Using PBEsol in VASP, we look for the strain along [010] under uniaxial stress at which Co2NiPtSi4 (Pm) has a uniaxial stress of -0.81 GPa, give or take 0.30 GPa. Runs are limited to -2.4, -1.2, +1.2 and +2.4 %, and no other setting can be chosen.

At -2.4 %, the first calculation gives -1.70 GPa.

The current value is too low. Since more stretching needs more tensile stress, the next setting has to lie on the side that corrects this, which is +1.2 %. It gives 1.51 GPa.

Drawing a straight line through the last two results, we expect the target near -1.4 %. We run the closest available setting, -1.2 %, and get -0.89 GPa.

This meets the target within the tolerance, and the search is complete after three runs.